Which of 9 sheets that contain tin has an electron affinity of 5.788 eV, within 0.040 eV? We calculate the electron affinity one candidate at a time with PBE+D3(BJ) in GPAW. The band gap of each candidate is known from earlier calculations and is listed in the following table.

```
candidate          form  band gap (eV)
HfSn3Se8       2 layers            0.3
Ti2Sn3S10      2 layers            0.8
Pt3SnS8    single layer            1.3
Pt2SnS6        2 layers            1.5
ZrSn3Se8       2 layers            0.3
TiSn2S6    single layer            0.6
Pt2SnSe6   single layer            1.0
ZrHfSnSe6  single layer            0.4
TiSn3Se8       2 layers            0.2
```

The choice of candidates was guided by earlier results for sheets that contain tin, in which a larger band gap mostly came with a smaller electron affinity.

For the first candidate, Pt2SnSe6, the calculation gives 4.416 eV.

The result is below the target, so TiSn3Se8, with a smaller band gap of 0.2 eV, is calculated next and gives 5.778 eV.

The search ends with TiSn3Se8, whose result of 5.778 eV meets the target of 5.788 eV, after two runs.